Strain along [0001] under uniaxial stress as a route to a target density in TaWMoP3 (P3m1)

At which strain along [0001] under uniaxial stress does the density of TaWMoP3 (P3m1) reach 10.58 g/cm³, within 0.01 g/cm³? Calculations with LDA in GPAW answer this. Runs could be performed at 0, +1.5, +3 and +4.5 % and at no other settings.

The search begins at 0 %, which gives 10.67 g/cm³. Here the value was too high, and stretching a crystal usually lowers its density. The next setting chosen on that basis was +1.5 %, giving 10.63 g/cm³. Drawing a straight line through the last two results puts the target near +3.4 %, so the next run is at +3 %, the closest setting available. It gives 10.58 g/cm³. Since this is within the tolerance of the target value, the search was complete after three runs.

For reference, the following table gathers every run described above in the sequence in which it was made.

| strain (%) | density (g/cm³) |
|---|---|
| 0 | 10.67 |
| 1.5 | 10.63 |
| 3 | 10.58 |